### Adjusting the strain along [1-100] under uniaxial stress to obtain a target mean nearest-neighbour distance for SrGa2 (P6/mmm)

The aim was to find the strain along [1-100] under uniaxial stress at which the mean nearest-neighbour distance of SrGa2 (P6/mmm) reached 2.7598 Å within 0.0040 Å. This was determined from optB88-vdW calculations in CP2K. The grid of settings comprised -4.5, -3, -1.5 and 0 % only.

Starting at 0 %, we obtained 2.8430 Å. The run so far had given a value that was too high. The next setting, -1.5 %, was taken on the side indicated because stretching a crystal usually moves its atoms apart. It yielded 2.8129 Å. A straight line through the last two runs reached the target at about -4.1 %. The nearest available setting was -4.5 %, which gave 2.7612 Å. With 2.7612 Å at -4.5 %, the target was reached after three runs.